Choosing among zinc-doped crystals by substitution energy

Using VASP 6.6.1 with PBE, we calculate the substitution energy of 12 zinc-doped crystals, one at a time, looking for a value of 7.0 eV within 0.1 eV.

Earlier calculations have already provided the distance to the site's neighbours for all the candidates, which are listed here.

<table>
<tr><th>candidate</th><th>crystal structure</th><th>defect</th><th>mean distance to neighbours (Å)</th></tr>
<tr><td>ScGaCu2O4</td><td>P-3m1</td><td>Zn-doped, cell of 32 atoms</td><td>2.1498</td></tr>
<tr><td>Li4In2CdPd</td><td>R3m</td><td>Zn-doped, cell of 32 atoms</td><td>3.0223</td></tr>
<tr><td>GaCuSe2</td><td>I-42d</td><td>Zn-doped, cell of 32 atoms</td><td>2.4746</td></tr>
<tr><td>In2PN</td><td>P3m1</td><td>Zn-doped, cell of 36 atoms</td><td>2.2940</td></tr>
<tr><td>AlRh</td><td>CsCl type</td><td>Zn-doped, cell of 32 atoms</td><td>2.6252</td></tr>
<tr><td>AlTlF4</td><td>I4/mcm</td><td>Zn-doped, cell of 24 atoms</td><td>2.0296</td></tr>
<tr><td>Mg2CuAgSb2</td><td>R3m</td><td>Zn-doped, cell of 24 atoms</td><td>2.8381</td></tr>
<tr><td>NaFeO2</td><td>C2/m</td><td>Zn-doped, cell of 32 atoms</td><td>2.2119</td></tr>
<tr><td>Ti</td><td>fcc</td><td>Zn-doped, cell of 27 atoms</td><td>2.9155</td></tr>
<tr><td>Cu3Pt</td><td>Cu3Au type</td><td>Zn-doped, cell of 32 atoms</td><td>2.6175</td></tr>
<tr><td>CaLu2S4</td><td>spinel</td><td>Zn-doped, cell of 28 atoms</td><td>2.4570</td></tr>
<tr><td>AlGaInSb3</td><td>P3m1</td><td>Zn-doped, +1% biaxial strain in the (0001) plane, cell of 24 atoms</td><td>2.6808</td></tr>
</table>

In earlier results for zinc-doped crystals, crystals with a larger distance to the site's neighbours have usually had a lower substitution energy. The search makes use of this trend.

The first candidate is Zn-doped In2PN, whose substitution energy comes out at 0.6 eV. To bring the value up, we pick a crystal with a smaller distance to the site's neighbours: Zn-doped ScGaCu2O4, at 2.1498 Å. This gives 1.5 eV. This is too low, so the next candidate should have a smaller distance to the site's neighbours: Zn-doped AlTlF4, with 2.0296 Å. It gives 7.1 eV. This crystal meets the requirement, so no further candidates need to be checked.